Which of 14 crystals that contain zinc has a volume per atom of 23.38 Å³, within 0.60 Å³? We calculate the volume per atom one candidate at a time with PBEsol in Quantum ESPRESSO 7.5.

The following table gives the mean atomic mass, known in advance, for each candidate.

| candidate | mean atomic mass (u) |
|---|---|
| CaHfZnIr (F-43m) | 119 |
| HfZn2GeO6 (R3) | 48 |
| Ba2ZnWO6 (Fm-3m) | 62 |
| ZnIn4P4S (R3m) | 68 |
| MgZn2Se3 (P3m1) | 65 |
| Sc3ZnC (Pm-3m) | 42 |
| MgZnO2 (I-42d) | 30 |
| ZnNi2Cu (Heusler) | 62 |
| TiZnPd2 (P4/mmm) | 82 |
| Ba3ZnCd2 (P-3m1) | 117 |
| TiZnO3 (R-3c) | 32 |
| LiZnAs (half-Heusler) | 49 |
| Hf2ZnHgO6 (R-3) | 72 |
| Zn2TeSe (Pmc2_1) | 84 |

The choice of candidates follows earlier results for crystals that contain zinc, in which those with a higher mean atomic mass mostly show a larger volume per atom.

1. We begin with Ba3ZnCd2 and obtain a volume per atom of 34.62 Å³.
2. The result is too high. Next comes ZnIn4P4S, whose mean atomic mass is lower at 68 u, and it yields 24.25 Å³.
3. Fitting a straight line to the last two results gives about 64 u for the mean atomic mass. The closest candidate left is MgZn2Se3 (65 u), which yields 23.50 Å³.

This crystal meets the target of 23.38 Å³, so the search ends after three runs.